### Setting pressure to reach a chosen maximum atomic spin moment in Rb3CrBr6 (I4/mmm)

For Rb3CrBr6 (I4/mmm), the question is which pressure yields a maximum atomic spin moment of 2.69 μB, within 0.01 μB. The answer is sought through AM05 calculations performed with SIESTA. The admissible settings are limited to 0, 2, 4 and 8 GPa.

The first run, at 0 GPa, gives 2.89 μB. An extreme setting was used for the first run, and the resulting value exceeded the target. The remaining settings all lie on one side of it. Of these, 2 GPa came next and gave 2.83 μB. From the last two runs, a linear estimate puts the target at approximately 6.7 GPa. The nearest setting that can be used is 8 GPa, which gives 2.69 μB. This meets the target within the tolerance. The search concludes after three runs.